Locating the biaxial strain in the plane normal to [111] that sets the shortest interatomic distance of CdTe (zinc blende)

The aim was to find the biaxial strain in the plane normal to [111] that brings the shortest interatomic distance of CdTe (zinc blende) to 2.841 Å, within 0.002 Å. The calculations used r2SCAN in the unnamed plane-wave code. No setting other than -2.5, -2.08, -1.67, -1.25, -0.83, -0.42 and 0 % is accessible to the calculations.

A first calculation at -1.67 % yielded 2.818 Å. So far the result is too low. It is known that stretching a crystal usually moves its atoms apart. The search therefore moves to -0.83 %. There the value is 2.829 Å.

The last two runs define a straight line that meets the target at roughly +0.09 %. The nearest setting we could use was 0 %, and it gave 2.840 Å. This lies within the tolerance of the target value. No further runs are needed.

The runs described in this section are listed below in the order of execution.

\begin{tabular}{lr}
\hline
strain (\%) & shortest distance (Å) \\
\hline
-1.67 & 2.818 \\
-0.83 & 2.829 \\
0 & 2.840 \\
\hline
\end{tabular}